We searched 8 crystals of four elements for one with a density of 8.7 g/cm³, within 0.1 g/cm³, calculating the density of each candidate in turn with PET-MAD-S 1.6 in UPET.

The following table lists the mean atomic mass, already known for each candidate.

```
candidate           mean atomic mass (u)
HfNbW4C6 (P3m1)                    89.90
TaNb3As3P (P1)                     89.43
Al2GaInN4 (P4/mmm)                 36.82
Si4Ge4SnC (R3m)                    53.36
CuPbPF (P4/mmm)                    80.18
LaYAl2O6 (I-42m)                   37.78
Ba2VBiN4 (P4mm)                    73.83
AlGa2In4As7 (C2)                   82.15
```

Previous results for crystals of four elements pointed to a higher density in those with a higher mean atomic mass, and this served as the guide for the search.

First, Al2GaInN4 was calculated, giving a density of 6.2 g/cm³. Because the last result was too low, Si4Ge4SnC, with a higher mean atomic mass of 53.36 u, was calculated next and gave 4.3 g/cm³. Si4Ge4SnC did not follow the rule of thumb, and its result ended further from the target. The mean atomic mass therefore did not fully decide the outcome, and we carried on. Since the value was too low, the next candidate had a higher mean atomic mass. This was TaNb3As3P, with a mean atomic mass of 89.43 u, and it gave 8.7 g/cm³. This was the crystal we had been looking for, and the search ended there.